### Finding the biaxial strain in the (001) plane that gives Al2B4P3N3 (Cm) a wanted density

At which biaxial strain in the (001) plane does the density of Al2B4P3N3 (Cm) reach 2.66 g/cm³, within 0.01 g/cm³? We answer this with PBE+D3(BJ) calculations in VASP. The choice is limited to -3, -2, -1 and 0 %, the only settings at which runs can be made.

A first run at -2 % gives 2.61 g/cm³. The value is too low. Since stretching a crystal usually lowers its density, the next setting to try is -3 %, which gives 2.67 g/cm³. This is within the tolerance, so the search stops here.